We search 13 crystals that contain bismuth for a minimum direct gap of 0.750 eV within 0.060 eV, calculating each candidate separately with LDA in CP2K.

Earlier calculations supply these values of the volume per atom for the candidates:

```
candidate     structure  volume per atom (Å³)
Ge2Bi2Te5           R3m                  30.3
NaBiS2             R-3m                  22.8
GeBi2Sb2Te7       P-3m1                  31.0
GeSnBi4Te8         C2/m                  31.7
ScBiTe2S            R3m                  27.0
AlBiS3             P3m1                  23.0
BiSbS3               Cc                  23.5
Tl3BiSe3            R3m                  28.6
Y3BiSe2O4          Amm2                  16.9
CuBiO2             Pma2                  16.0
Bi2Sb2Te3Se3         Pm                  29.2
AlBiO3         P6_3/mmc                  12.6
BiSbO4             Cmmm                  14.2
```

In earlier results, crystals that contain bismuth whose volume per atom is larger mostly show a minimum direct gap that is smaller. The choice of candidates relies on this.

For Ge2Bi2Te5, the first candidate, the calculation yields 0.308 eV. The result falls short of the target. We pick ScBiTe2S, with a smaller volume per atom of 27.0 Å³, and obtain 0.498 eV. A linear estimate from the last two results places the target near a volume per atom of 22.6 Å³. The closest remaining candidate is NaBiS2, at 22.8 Å³, which yields 1.382 eV. The result exceeds the target. We pick BiSbS3, with a larger volume per atom of 23.5 Å³, and obtain 0.722 eV. This is the crystal the search looks for, so the search stops.